**GaInSe2 (P3m1) and biaxial strain in the (0001) plane: a step-by-step search for a wanted mean nearest-neighbour distance**

In this example we want to find the biaxial strain in the (0001) plane at which the mean nearest-neighbour distance of GaInSe2 (P3m1) comes to 2.540 Å, within 0.001 Å. We answer this with calculations using r2SCAN+D3(BJ) in VASP. Only -0.75, 0, +0.75 and +1.5 % are available as settings for the runs, and any answer must be chosen from among them.

A first run at 0 % gives us 2.547 Å.

Since the result so far is too high and since stretching a crystal usually moves its atoms apart, the sensible next step is −0.75 %. Running it gives 2.540 Å.

The result lies within the tolerance, which means the search is finished. Reaching 2.540 Å took two runs.